This section looks for a density of 2.7 g/cm³ among 15 crystals that contain selenium, with a tolerance of 0.3 g/cm³. Calculations use SCAN in VASP and are done one by one.

The mean atomic mass of each candidate is already known. It is listed below.

| candidate | mean atomic mass (u) |
|---|---|
| Al2GaInSe6 (P-3m1) | 71 |
| MgHgSe2 (I-42d) | 96 |
| Hg4Se3S (P3m1) | 134 |
| Sn3Se2S (P-3m1) | 91 |
| Mg3SeS2 (P-6m2) | 36 |
| AlAgTeSe (I2_12_12_1) | 85 |
| ZrGeSn2Se4S4 (C2) | 70 |
| Cd4SeS3 (P3m1) | 78 |
| HfCrCuSe4 (P2/m) | 87 |
| RbLiSe (P4/nmm) | 57 |
| LiY3Se2S3 (P-62m) | 59 |
| Cd4Se3S (P3m1) | 90 |
| Bi2SeO2 (I4/mmm) | 106 |
| CsLiSe (P4/nmm) | 73 |
| OsSe2 (Pnnm) | 116 |

For crystals that contain selenium, a higher mean atomic mass mostly goes with a higher density. The choice of candidate follows this.

The search begins with Cd4SeS3. The calculated density is 5.0 g/cm³.

To bring the value down, a crystal with a lower mean atomic mass is chosen. This is LiY3Se2S3 (59 u), which gives 2.8 g/cm³.

This is the crystal sought. The search ends after two runs.